This section determines the biaxial strain in the (0001) plane at which the in-plane stress of GaAlN2 (P3m1) equals -5.98 GPa to within 1.00 GPa, using PBEsol calculations in VASP 6.6.1. Within the present scheme, calculations are possible exclusively at -2.4, -1.2, +1.2 and +2.4 %.

The first run, at +1.2 %, gives 5.11 GPa.

The current value is too high. It is known that more stretching needs more tensile stress. The search therefore moves to -1.2 %, which yields -5.60 GPa. This value meets the target of -5.98 GPa within the tolerance, and no further run is needed.